Among 13 crystals that contain silver, one with a volume per atom of 32.24 Å³, within 0.30 Å³, was sought. Each candidate was calculated in turn with CHGNet 0.3.0 in the chgnet package. Each candidate's mean atomic mass, known beforehand, is given in the table below.

| candidate | mean atomic mass (u) |
|---|---|
| Ag3Sb (Pmmn) | 111.34 |
| Ti2AgSbO6 (R3) | 42.14 |
| TaAgO3 (P4/mbm) | 67.36 |
| Ag3Hg (Cu3Au type) | 131.05 |
| Ag2PbO2 (C2/c) | 90.99 |
| V2AgSbO6 (R3) | 42.75 |
| AlCoAg (P3m1) | 64.59 |
| Ba2CuAg3O4 (C2/m) | 72.58 |
| AgBiTeSe (R3m) | 130.86 |
| AlAgO2 (P6_3/mmc) | 41.71 |
| LiTa2AgO6 (Cmmm) | 57.27 |
| K2FeAgF6 (Fm-3m) | 35.59 |
| Hf2AgSbO6 (R3) | 68.26 |

Among crystals that contain silver, earlier results had shown that the volume per atom was mostly larger where the mean atomic mass was higher. The candidates were picked with this in mind.

The calculation for K2FeAgF6, taken first, gave 16.79 Å³. The value was below the target. A higher mean atomic mass was needed, and AgBiTeSe, at 130.86 u, gave 32.32 Å³. This was the crystal that was sought, and the search stopped after two runs.